Among 12 crystals that contain carbon, a crystal with an elastic constant C11 of 645.74 GPa within 20.00 GPa is sought. The candidates are calculated one after another with r2SCAN in VASP. For each candidate, the formation energy obtained in earlier calculations is given in the table below.

```
candidate	formation energy (eV/atom)
Nb4CN3 (Pm-3m)	-1.0444
Si3C (P-4m2)	0.2311
HfAg3C (Pm-3m)	0.9656
MoC (WC type)	-0.2132
Ta2NbC3 (P-3m1)	-0.7190
TiNbC2 (P4/mmm)	-0.9047
GeC (zinc blende)	0.3115
SnC (zinc blende)	0.6959
ZrHfCN (P4/mmm)	-1.6291
Ge5C3 (P-43m)	0.5687
TaC (zinc blende)	-0.2501
InSiCN (P3m1)	-0.1972
```

In earlier results for crystals that contain carbon, crystals with a higher formation energy were mostly found to have a lower elastic constant C11, and this was taken into account in choosing the next candidate.

1. Calculation of Ge5C3 as the first candidate yields 246.73 GPa.
2. The result lies below the target. Accordingly, Nb4CN3, whose formation energy of −1.0444 eV/atom is lower, is calculated next and gives 656.06 GPa.

This crystal is therefore the one that was sought, and the search was concluded after two runs.